This memo records a search for the share of Nb replaced by Ag at which Nb (bcc) reaches a density of states near the Fermi level of 0.49 states/eV per atom, give or take 0.06 states/eV per atom. All runs use WC in GPAW. I can run the calculation at 0, 25, 75 and 100 % and at no other setting.

My first setting was 25 %, which gives 0.99 states/eV per atom. The result lies above the target. To see which way the value moves, I made a second run at 0 %. It comes out at 1.42 states/eV per atom. From the last two runs, a linear estimate points to about 54 %, so I chose 75 % as the nearest available setting. It gives 0.52 states/eV per atom. The result is within tolerance of the target, so no further runs are needed. Total: three runs.